Finding the wanted volume per atom among crystals that contain thallium

Among 11 crystals that contain thallium, I look for one with a volume per atom of 12.9 Å³, within 0.8 Å³, calculating one candidate at a time with LDA in SIESTA.

I start from the known mean atomic mass of the candidates, listed here.

```
candidate                  mean atomic mass (u)
InTlBi2 (P4/mmm)                          184.3
TlBi (CsCl type)                          206.7
ZnTlF3 (cubic perovskite)                  65.4
AlTlF4 (P4/mmm)                            51.2
AlTlSb2 (P-4m2)                           118.7
AlTlTeSe (R3m)                            109.5
InTlS2 (R-3m)                              95.8
TlCo2S2 (I4/mmm)                           77.3
GaTlTe2 (I4/mcm)                          132.3
TlBiTe2 (R-3m)                            167.1
InTlI2 (P4/mmm)                           143.2
```

Earlier results for crystals that contain thallium show that those with a higher mean atomic mass mostly have a larger volume per atom, and I use that to guide the choice.

TlCo2S2 goes first, at 16.5 Å³.

Too high, so I move to a lower mean atomic mass. AlTlF4 has 51.2 u and comes out at 13.3 Å³.

This lies within the tolerance, so the search ends with this crystal after two runs.